Setting the lattice parameter b of As2Se3 (C2/m) by varying the share of Se replaced by S

We ask at which share of Se replaced by S the lattice parameter b of As2Se3 (C2/m) reaches 3.6807 Å, within 0.0090 Å. We answer this with PBE+D3(BJ) calculations in VASP 6.6.1. Calculations are available only at 0, 33.3, 66.7, 83.3 and 100 %.

At 100 %, the first calculation yields 3.5756 Å. Starting from the end of the range gives a value that falls short of the target. All remaining settings lie on one side. The next choice is 83.3 %, giving 3.6054 Å. We draw a straight line through the last two results. It reaches the target at about 41 %. At 33.3 %, the nearest option, we obtain 3.6806 Å. This agrees with the target within the tolerance, and the search ends.